# Adjustment of biaxial strain in the (110) plane to a target minimum direct gap in BaSrHf2O6 (I-42m)

Calculations with PBEsol0, carried out in VASP, are used to find the biaxial strain in the (110) plane at which BaSrHf2O6 (I-42m) has a minimum direct gap of 5.94 eV, to within 0.01 eV. The geometries on which these values rest were obtained by relaxation with PBE. At settings other than -2, -1, 0, +1 and +2 %, no runs could be done.

At 0 %, the first calculation yields 6.03 eV.

The value lies above the target. To establish the direction of change, a further run is made at +1 %, which yields 5.94 eV. With this value the tolerance is met, and the search is complete.